### Finding the share of Ge replaced by C that gives Ge (diamond) a target longitudinal speed of sound

For Ge (diamond), we search for the share of Ge replaced by C that gives a longitudinal speed of sound of 8.121 km/s within 0.600 km/s, using PET-OMat-S in UPET. For this question, the data set offers runs at 0, 12.5, 50, 75 and 100 % and nowhere else.

A first run at 12.5 % returns 4.895 km/s. The value lies below the target. A single run cannot tell the direction, so we try 0 % next and obtain 4.708 km/s. Since the result moves away from the target, the next run goes to 50 %, on the other side. It gives 7.817 km/s. With this result inside the tolerance, the search is complete.